Which pressure gives InN (wurtzite) a mean nearest-neighbour distance of 2.087 Å, within 0.004 Å? This is determined with PBEsol in Quantum ESPRESSO 7.5. The available settings are limited to 0, 5, 10, 15 and 20 GPa.

Starting at 0 GPa gives 2.152 Å.

The current value is too high. It is known that pressure usually brings the atoms closer together. The next setting is therefore 5 GPa, giving 2.128 Å.

The last two runs, joined by a straight line, put the target at about 13.5 GPa. The run at 15 GPa, nearest available, gives 2.089 Å.

That meets the target: 15 GPa, with 2.089 Å.

The table below gives every run in order of execution.

```
pressure (GPa)  mean nearest-neighbour distance (Å)
0                                             2.152
5                                             2.128
15                                            2.089
```